The task was to set the share of Se replaced by S so that ZrHfTe2Se2 (single layer) had a lattice parameter a of 3.837 Å, within 0.003 Å. Calculations with PET-MAD-S 1.6 in UPET 0.3.1 answered it. Runs were possible only at 0, 25, 50, 75 and 100 %.

We started at 25 %. The result was 3.867 Å. The value lay above the target. One run could not tell us which way to move. At 75 %, we got 3.838 Å. This was within the tolerance. The search stopped.